Dependence of the minimum direct gap of YInN2 (P2_1/m) on biaxial strain in the (010) plane

For YInN2 (P2_1/m), the aim is a minimum direct gap of 0.31 eV within 0.03 eV, reached by varying the biaxial strain in the (010) plane. The runs use PBE in SIESTA 5.4.2. The crystal structures were relaxed beforehand with r2SCAN. Runs can be carried out at -1.5, 0, +1.5 and +3 %, and at no other setting.

The search begins at 0 %, where the result is 0.73 eV. To learn which way to move from a value above the target, a second calculation is carried out at +3 %. It gives 0.31 eV. The target of 0.31 eV is thereby met within the tolerance, and the search ends after two runs.